The aim was to find the share of Sn replaced by C for which the density of states near the Fermi level of Ge3Sn (P3m1) equals 0.11 states/eV per atom within 0.01 states/eV per atom. All runs used PBEsol in VASP 6.6.1. Calculations are available only at the following settings: 33.3, 50, 83.3 and 100 %.

We began at 33.3 %, which yields 0.08 states/eV per atom. The first run used the extreme setting and returned a value that was too low. This left settings on a single side of it, of which 83.3 % was tried next. The result was 0.15 states/eV per atom.

A linear estimate from the last two results places the target near 55 %. At the closest available setting, 50 %, we obtain 0.11 states/eV per atom. With the target of 0.11 states/eV per atom reproduced within the tolerance, the search is complete.